Controlling the mean nearest-neighbour distance of GaN (wurtzite) with the biaxial strain in the (11-20) plane

The question is at which biaxial strain in the (11-20) plane the mean nearest-neighbour distance of GaN (wurtzite) reaches 1.9511 Å, within 0.0010 Å. I answered it with PBEsol calculations in Quantum ESPRESSO. We can run the calculations at -1.6, -0.8, 0, +0.8 and +1.6 % and at no other setting.

Starting at 0 %, the result is 1.9458 Å. So far the value is too low. The next setting follows from the fact that stretching a crystal usually moves its atoms apart, which points to +1.6 %. Its result is 1.9553 Å.

A straight line through the last two runs reaches the target at about +0.89 %. The nearest available setting is +0.8 %, which gives 1.9505 Å. That meets the target within the tolerance, and the search ends there.